Using PBEsol in VASP, we look for the share of In replaced by Al at which ScIn3O6 (R3) reaches a band gap of 2.1 eV, allowing a deviation of 0.1 eV. Runs exist for 0, 33.3, 66.7 and 100 % and for no other settings, so the question has to be answered on this grid.

We start at 66.7 % and obtain 3.4 eV. We are above the target, and with only one run the way forward is not clear. At 100 % the value is 5.1 eV. A straight line through the last two runs reaches the target at about 41 %. The nearest setting available is 33.3 %, which gives 2.7 eV. The change was in the right direction, yet too small. Going further, to 0 %, gives 2.1 eV. This result is close enough to the target of 2.1 eV, and the search stops after four runs.